Which of 13 crystals of space group P-6m2 has a Debye temperature of 724.4 K, within 20.0 K? We calculate the Debye temperature for one candidate at a time, using MACE-MPA-0 in MACE. We already know the mean atomic mass for all candidates. The table shows these values.

| candidate | mean atomic mass (u) |
|---|---|
| ZrFe6SiGe5 | 62.89 |
| Ni6WMo | 78.99 |
| CaCdAsCl | 65.72 |
| SrPdPt4 | 162.39 |
| W3Mo5N8 | 71.46 |
| Cu3Ru | 72.93 |
| TiMo3N4 | 48.97 |
| Y2Te2S | 93.01 |
| Nb2WCN2 | 68.28 |
| Mn6AuIr | 89.85 |
| TiMo2N3 | 46.96 |
| TiNb2N3 | 45.95 |
| Co4WMo3 | 88.43 |

The choice was guided by earlier results for crystals of space group P-6m2. In that group, those with a higher mean atomic mass mostly have a lower Debye temperature.

1. We start with Y2Te2S. The result is 193.5 K.
2. The value is too low, so the next crystal needs a lower mean atomic mass. We try TiMo2N3 (46.96 u) and get 729.3 K.

It meets the target within the tolerance. The search needed two runs to find this crystal.